Among 13 crystals of space group Pm-3n, we look for a longitudinal speed of sound of 5.339 km/s, within 0.100 km/s. One candidate at a time, MACE-MPA-0 calculations in MACE 0.3.16 give the longitudinal speed of sound. The following table gives the mean nearest-neighbour distance of the candidates, taken from earlier calculations.

```
candidate,mean nearest-neighbour distance (Å)
Mo3Ge,2.5571
MnW3,2.5295
Ta3Pd,2.6493
Ta3Pt,2.6514
Fe3As,2.3667
Hf3Pt,2.7796
Mn3Si,2.2980
Nb3Cd,2.7243
PtW3,2.5677
Ta3Ir,2.6466
Nb3In,2.7430
NiMo3,2.5200
AgMo3,2.5929
```

For crystals of space group Pm-3n, earlier results link a larger mean nearest-neighbour distance to a lower longitudinal speed of sound in most cases, and we pick candidates accordingly.

1. Our first calculation, for Hf3Pt, yields 3.268 km/s.
2. We need a higher result, so we take NiMo3, with a smaller mean nearest-neighbour distance of 2.5200 Å. The calculation gives 6.426 km/s.
3. Fitting a straight line to the last two results gives about 2.6094 Å for the mean nearest-neighbour distance. The closest candidate left is AgMo3 (2.5929 Å), which yields 5.881 km/s.
4. A straight line through the last two results puts the target at a mean nearest-neighbour distance of about 2.6654 Å. Of the crystals left, Ta3Pt comes nearest, with 2.6514 Å. It gives 4.982 km/s.
5. From the last two points, a straight line gave about 2.6282 Å for the mean nearest-neighbour distance at the target. Ta3Ir, with 2.6466 Å, was nearest among those left and gave 5.047 km/s.

After five runs, no remaining candidate has a mean nearest-neighbour distance between 2.5929 Å and 2.6466 Å, which is where the results and the search rule put the wanted crystal. The closest result comes from Ta3Ir, with 5.047 km/s.